### Identification of a crystal with a specified maximum atomic spin moment among crystals of two elements

From a set of 15 crystals of two elements, a crystal with a maximum atomic spin moment of 4.100 μB, allowing a deviation of 0.200 μB, is to be found. Each candidate is calculated individually in CP2K 2026.2 at the LDA level. These calculations were performed on structures that had already been relaxed at the PBE level. Values of density of states near the Fermi level from earlier calculations are given for each candidate in the following table.

| candidate | DOS within 0.2 eV of the Fermi level (states/eV per atom) |
|---|---|
| Fe3Ge (Cu3Au type) | 0.837 |
| ScNi5 (P6/mmm) | 1.005 |
| MnZn3 (Cu3Au type) | 0.569 |
| MnP (Pnma) | 0.509 |
| V3Ga (P6_3/mmc) | 1.795 |
| Fe5Ni2 (C2/m) | 0.925 |
| CoAg (WC type) | 1.251 |
| MnPb (P2_13) | 0.790 |
| FeO (P4_2/mmc) | 1.026 |
| Mn3Sn (P6_3/mmc) | 1.092 |
| V3Ga (Pm-3n) | 1.925 |
| CrSe (NiAs type) | 0.534 |
| AlFe (CsCl type) | 1.122 |
| Co2B (I4/mcm) | 1.043 |
| Fe2Ni (I4/mmm) | 0.808 |

Candidates are selected using a trend found in earlier results for crystals of two elements: those with a higher density of states near the Fermi level mostly have a smaller maximum atomic spin moment. For ScNi5, the first candidate, the calculated maximum atomic spin moment is 0.368 μB. The last result falls short of the target. A candidate with a lower density of states near the Fermi level is therefore calculated: CrSe (0.534 states/eV per atom), which yields 3.981 μB. This is within the tolerance around the target of 4.100 μB, so this crystal is the one sought. The search is ended after two runs.